**Searching crystals with the antifluorite structure for a target maximum zone-centre phonon frequency without LO shift**

Among 14 crystals with the antifluorite structure, we look for a maximum zone-centre phonon frequency without LO shift of 351.3 cm⁻¹, within 10.0 cm⁻¹. One candidate at a time, PBE calculations in VASP give the maximum zone-centre phonon frequency without LO shift. The following table gives the volume per atom of the candidates, taken from earlier calculations.

```
candidate  volume per atom (Å³)
Zn2Pt                    17.794
Na2S                     23.512
K2S                      34.700
Mg2Sn                    26.308
Hg2Pt                    23.209
Ru2P                     14.199
Ta2Ni                    17.555
Pd2Si                    15.679
Li2Te                    23.042
Ta2Si                    18.420
Cs2Te                    60.976
Mg2Pb                    27.555
K2O                      22.735
Na2Se                    26.637
```

Earlier results for crystals with the antifluorite structure suggest a rule of thumb. If the volume per atom is larger, the maximum zone-centre phonon frequency without LO shift is mostly lower, and this steers the search. We start with Mg2Sn, which gives 209.1 cm⁻¹. Too low, so we pick Pd2Si, with a smaller volume per atom of 15.679 Å³, and get 305.6 cm⁻¹. We need a higher result, so we take Ru2P, with a smaller volume per atom of 14.199 Å³. The calculation gives 349.3 cm⁻¹. That makes this crystal the one we want, and we stop here.